# Dependence of the volume per atom of SiGe3 (P3m1) on the biaxial strain in the (0001) plane

At what biaxial strain in the (0001) plane does the volume per atom of SiGe3 (P3m1) come to 22.2 Å³, within 0.1 Å³? To find out, calculations were run with r2SCAN in VASP. Calculations are available only at the settings -1.5, 0, +1.5 and +3 %.

The first run, at +1.5 %, gives 22.6 Å³. The value so far is too high. Since stretching a crystal usually gives it more volume, the next run used -1.5 %, which gave 21.5 Å³. A straight line through the last two runs reaches the target at about +0.4 %. The nearest available setting is 0 %, which gives 22.0 Å³. No setting satisfies the tolerance in this case. The results for 0 % and +1.5 %, which are neighbours among the available settings, bracket the target of 22.2 Å³ without either coming close enough. The best of them is 0 %, with 22.0 Å³. On a straight line between the two results, the target corresponds to about +0.5 %.